We look for the biaxial strain in its plane that brings the minimum optical phonon frequency of TaSe2 (single layer) to 121.56 cm⁻¹, allowing a deviation of 0.60 cm⁻¹. Each run uses PBE in SIESTA. Keep in mind that the crystal can be computed at -2, -1, 0, +1 and +2 % only.

Starting at 0 %, we obtain 122.96 cm⁻¹.
This is too high, and a single run does not show which way to go, so a second run is made at -1 %. It gives 126.42 cm⁻¹.
That step was in the wrong direction. On the other side, at +2 %, the result is 117.71 cm⁻¹.
A linear estimate based on the last two runs gives about +0.7 %. Running at the nearest setting, +1 %, yields 121.35 cm⁻¹.
That result is close enough to 121.56 cm⁻¹, and the search stops after four runs.